Here we want to know what biaxial strain in the (010) plane brings the band gap of Si3SnO8 (C2/m) to 5.26 eV, within a tolerance of 0.02 eV. Each step is a calculation with HSE06@PBE using GPAW. Before these calculations, the crystal structures had been relaxed with PBEsol. For this question, the allowed settings are -2, -1, 0, +1 and +2 %. A run at any other setting is not possible.

The first calculation, at 0 %, gives 5.36 eV.

That is too high. With only one run, we do not yet know which way to go, so a second run is made at -1 %. It gives 5.49 eV.

From the last two runs, a linear estimate puts the target at roughly +0.8 %. We take +1 %, the nearest available setting, and obtain 5.25 eV.

We are now within the tolerance, which ends the search after three runs.